### CaTiO3 (I4/mcm): uniaxial stress against strain along [110] under uniaxial stress

Calculations with SOGGA11 in VASP are used to find a suitable strain along [110] under uniaxial stress for CaTiO3 (I4/mcm). The target is a uniaxial stress of 3.2 GPa. The tolerance is 0.4 GPa. Calculations are restricted to the settings -1.5, -0.75, +0.75 and +1.5 %.

At +0.75 %, the first run gives 1.8 GPa. The current value is too low. It is known that more stretching needs more tensile stress. The search therefore moves to +1.5 %, which gives 3.5 GPa. The result matches the target of 3.2 GPa within the tolerance. No further runs are needed.